The maximum zone-centre phonon frequency without LO shift of crystals of space group P4/mmm that contain gold: a targeted search

Aim of this experiment: find, among 10 crystals of space group P4/mmm that contain gold, one with a maximum zone-centre phonon frequency without LO shift of 112.0 cm⁻¹ (tolerance 2.0 cm⁻¹). Method: r2SCAN in the unnamed plane-wave code, one candidate after the other.

Previous calculations provide the volume per atom of all candidates, and we summarise them in the table that follows.

| candidate | volume per atom (Å³) |
|---|---|
| AuPd | 16.16 |
| InCu2Au | 15.32 |
| GaAuTeSe | 22.44 |
| La2CuAu | 25.56 |
| InAuPd2 | 16.62 |
| AuPd2Sn | 16.91 |
| InNi2Au | 14.36 |
| InAg2Au | 18.40 |
| CuAu | 14.53 |
| AgAu | 17.33 |

Earlier results for crystals of space group P4/mmm that contain gold show that those with a larger volume per atom mostly have a lower maximum zone-centre phonon frequency without LO shift. This guides the choice of the next candidate. For GaAuTeSe, the first candidate, the maximum zone-centre phonon frequency without LO shift is 183.3 cm⁻¹. Since we are above the target, we move to a larger volume per atom. La2CuAu, at 25.56 Å³, gives 112.2 cm⁻¹. This value matches the target of 112.0 cm⁻¹, so the crystal is the one sought, and we stop here.